Searching over pressure for a target mean nearest-neighbour distance in BaCaW2O8 (I-4)

At which pressure does the mean nearest-neighbour distance of BaCaW2O8 (I-4) come to 1.887 Å, within 0.002 Å? I answered this with PBEsol calculations in the unnamed code. The available settings are 0, 5, 10 and 15 GPa. No runs are possible between or beyond these values.

The first run, at 10 GPa, gave 1.896 Å. At this point the result was too high. It is known that pressure usually brings the atoms closer together, and that told me which side to search on. The next setting was 15 GPa, with a result of 1.888 Å. Since this lies within the tolerance, no further runs were needed. The search took two runs in total.